# Search over biaxial strain in the (001) plane for a chosen maximum zone-centre phonon frequency without LO shift of AlP (zinc blende)

Goal: find the biaxial strain in the (001) plane that brings the maximum zone-centre phonon frequency without LO shift of AlP (zinc blende) to 440.03 cm⁻¹, give or take 0.90 cm⁻¹. Method: PBEsol+D3(BJ), code: VASP. Only -1.6, -0.8, 0, +0.8 and +1.6 % are available as settings for a run.

The first run, at 0 %, gives 446.59 cm⁻¹. That is too high, and a single run does not tell us which way to go, so we make a second run at +0.8 %. It gives 443.73 cm⁻¹. The linear estimate from the two latest results is about +1.83 %. At +1.6 %, the nearest available setting, the result is 440.55 cm⁻¹. That meets the target of 440.03 cm⁻¹ within the tolerance, so no further runs are needed.